This search looks for a density of states near the Fermi level of 0.82 states/eV per atom, within 0.01 states/eV per atom, among 12 films that contain niobium, calculating one candidate at a time with PBEsol in the unnamed plane-wave code. For each candidate, the mean nearest-neighbour distance from earlier calculations is as follows:

| candidate | crystal structure | film | mean nearest-neighbour distance (Å) |
|---|---|---|---|
| NbSiAs(100) | P4/nmm | 5.2 Å | 2.57 |
| NbMnSi2(001) | P2_1 | 14.3 Å | 2.35 |
| NbW8(100) | I4/mmm | 9.5 Å | 2.64 |
| ZrNb3C4(11-20) | R-3m | 4.8 Å | 2.17 |
| TaNb3C4(11-20) | R-3m | 4.7 Å | 2.16 |
| NbNiSi(110) | half-Heusler | 9.9 Å | 2.37 |
| HfTa2NbC4(010) | C2/m | 7.9 Å | 2.15 |
| TaNbVWO8(010) | Imm2 | 10.2 Å | 1.92 |
| NbVC2(11-20) | P-6m2 | 5.9 Å | 1.99 |
| TiNb2N3(010) | Cmcm | 22.9 Å | 2.14 |
| NbMoAs2(10-10) | P-3m1 | 14.4 Å | 2.51 |
| HfTiNbN3(010) | Imm2 | 8.7 Å | 2.12 |

Among films that contain niobium, earlier results link a larger mean nearest-neighbour distance to a higher density of states near the Fermi level in most cases. The search uses this.

1. The first run, on TaNb3C4(11-20), yields 0.59 states/eV per atom.
2. This is too low, so the next candidate has a larger mean nearest-neighbour distance: NbSiAs(100), at 2.57 Å. It gives 0.82 states/eV per atom.

This crystal fits the target, and no further candidates are needed.